Goal: find the biaxial strain in the (0001) plane at which the band gap of ScGaO3 (R32) equals 3.942 eV to within 0.040 eV. Method: vdW-DF-cx calculations in VASP. All structures had first been relaxed with PBE. The properties were then calculated with another method. Runs can be done at -2.4, -1.2, 0, +1.2 and +2.4 %, and at no other setting.

The first setting tried is +2.4 %, which gives 3.212 eV. The result of the first run, made at the edge of the range of settings, was below the target. This leaves settings on one side only. Of these, 0 % is run next, with the result 3.692 eV. The linear estimate from the last two runs is about -1.2 %. At -1.2 %, the nearest available setting, the result is 3.836 eV. A straight line through the last two runs reaches the target at about -2.1 %. The nearest available setting is -2.4 %, and it gives 3.967 eV. The result meets the target of 3.942 eV within the tolerance. The search stops here.